Which biaxial strain in the (0001) plane gives LaYAl2O6 (R32) a strain normal to the plane of -0.47 %, within 0.05 %? Calculations with PBE, carried out in VASP 6.6.1, settle this. Calculations are available only at -1, -0.5, +0.5 and +1 %.

Starting at -0.5 %, the calculation returns 0.24 %. The value so far is too high. It is known that a crystal that is stretched in a plane usually gets thinner across it. The next run therefore uses +1 %, which gives -0.46 %. With this value the target is reached within the tolerance. The search is complete.